The aim is to find the biaxial strain in the (100) plane at which NiPdSiGe (Pm) has a mean nearest-neighbour distance of 2.385 Å, within 0.001 Å. The runs use PBEsol in VASP. Runs can be made at -2, -1, 0, +1 and +2 % only.

The first run is made at 0 %. The result is 2.370 Å. So far the value was too low. The search moved to +1 % because stretching a crystal usually moves its atoms apart. This run gave 2.378 Å. A straight line through the last two runs reaches the target at about +1.9 %. The nearest available setting is +2 %. It gives 2.385 Å. With 2.385 Å at +2 %, the target is met. The search used three runs.